We searched for the biaxial strain in the (0001) plane that brings the mean nearest-neighbour distance of K2BrCl (R-3m) to 3.2545 Å within 0.0020 Å, calculating each setting with PBE in Quantum ESPRESSO. Calculations are available only at -1.6, -0.8, 0, +0.8 and +1.6 %, so the answer is limited to these settings.

At +1.6 %, the starting point, the result is 3.2633 Å.

It is known that stretching a crystal usually moves its atoms apart. As the value so far is too high, the search turned to +0.8 %, where the result was 3.2537 Å.

That is close enough to the target, 3.2545 Å, and the search stops here after two runs.

An interpolation between the runs puts the point of exactly 3.2545 Å near +0.867 %.